The search concerned 12 crystals of space group P6_3/mmc. A density of 9.8 g/cm³, with a tolerance of 0.2 g/cm³, was to be found, and the candidates were calculated one at a time at the PBE level with GPAW. The following table lists the candidates together with their known mean atomic mass.

| candidate | mean atomic mass (u) |
|---|---|
| Ti2InC | 55.6 |
| Zr4AlN3 | 54.2 |
| LaLuO3 | 72.4 |
| InNiAg | 93.8 |
| Pd2Ge | 95.2 |
| Re | 186.2 |
| Hf2InC | 121.0 |
| TaMoN2 | 76.2 |
| Ti3GeC2 | 40.0 |
| TiNb2C | 61.4 |
| LiCd3 | 86.0 |
| Zr2InC | 77.3 |

Earlier results for crystals of space group P6_3/mmc show that those with a higher mean atomic mass mostly have a higher density. This is used to guide the choice of candidates. The search was started with LaLuO3. Its density was found to be 7.3 g/cm³. Since the last result was too low, a candidate with a higher mean atomic mass was taken. For Pd2Ge (95.2 u), 10.3 g/cm³ was obtained. Drawing a straight line through the previous two results pointed to a mean atomic mass of about 91.4 u. Among those left, InNiAg (93.8 u) was closest. Its result was 9.2 g/cm³. The search was stopped after three runs. As follows from the results collected and the rule applied, the wanted crystal should have a mean atomic mass between 93.8 u and 95.2 u. No candidate in this interval remains to be tried. Of the values obtained, 10.3 g/cm³ for Pd2Ge came closest to 9.8 g/cm³.